Finding the thickness of a film with (100) faces at which Co2C (Pnnm) reaches a set net spin moment per atom

Sought is the thickness of a film with (100) faces that brings the net spin moment per atom of Co2C (Pnnm) to 0.228 μB, to within 0.010 μB, as calculated with WC in SIESTA 5.4.2. All structures come from an earlier relaxation with PBEsol, a different method. Only the following settings are available: 4.3, 6.5, 8.6 and 10.8 Å.

The first run, at 8.6 Å, gives 0.276 μB. The result lies above the target. To find the direction, a second run is made at 10.8 Å: 0.226 μB. Here the result meets the target of 0.228 μB within the tolerance, and the search is finished.